The question is which of 12 crystals of three elements has a density of 2.88 g/cm³, within 0.20 g/cm³. The density is calculated with GFN1-xTB in tblite, one candidate at a time.

The table below gives the known mean atomic mass of each candidate.

```
candidate,structure,mean atomic mass (u)
Si4PbC5,I-4,37.96
B5P3N2,R3m,17.50
GaAlP2,P-4m2,39.66
ScB3N4,Pm,16.68
Zr3HfS8,C222,59.05
IrRu3O8,C2/m,51.95
SiGe5Sn2,Ima2,78.58
GaAlAs2,F-43m,61.64
NbSi4C5,R3m,26.53
V4CN3,Pm-3m,32.23
LiW6Se8,R-3,116.12
Mo6SnS8,R-3,63.39
```

For crystals of three elements, previous results suggest that the mean atomic mass and the density tend to rise together. So a candidate with a higher mean atomic mass is likely to have a higher density as well.

1. Starting with Zr3HfS8, the result is 4.06 g/cm³.
2. That is too high, so the next candidate should have a lower mean atomic mass: GaAlP2, with 39.66 u. It gives 3.00 g/cm³.

So this crystal is the one, found after two runs.